### Screening crystals that contain strontium for a target mean nearest-neighbour distance

We search 12 crystals that contain strontium for a mean nearest-neighbour distance of 2.5457 Å, allowing 0.0200 Å. The candidates are calculated one after another with r2SCAN+D3(BJ), using the unnamed plane-wave code. For all candidates, the mean atomic mass is known in advance:

| candidate | structure | mean atomic mass (u) |
|---|---|---|
| Sr3ZrRuO7 | I4mm | 47.3 |
| SrO | NiAs type | 51.8 |
| Sr2Cu3O5 | Cmmm | 44.6 |
| SrCaTi2O6 | I-42m | 31.9 |
| BaSrTi2O6 | P4mm | 41.7 |
| Sr2SiGeN4 | I-4 | 41.5 |
| Sr2N | R-3m | 63.1 |
| BaSrTi2O6 | Cm | 41.7 |
| SrCaSbI | P4/mmm | 94.1 |
| Sr2MgMoO6 | I4/m | 39.1 |
| SrZnSO | Cmcm | 50.3 |
| SrMgTi2O6 | Fm-3m | 30.4 |

For crystals that contain strontium, earlier results show that mean atomic mass and mean nearest-neighbour distance mostly rise together: a higher mean atomic mass usually means a larger mean nearest-neighbour distance. The choice follows from this. We begin with SrCaTi2O6. Its mean nearest-neighbour distance comes out as 2.0587 Å. Too low. A higher mean atomic mass should help, so the next candidate is SrO, with a mean atomic mass of 51.8 u. It gives 2.5588 Å. The search is therefore complete after two runs, and this crystal is the answer.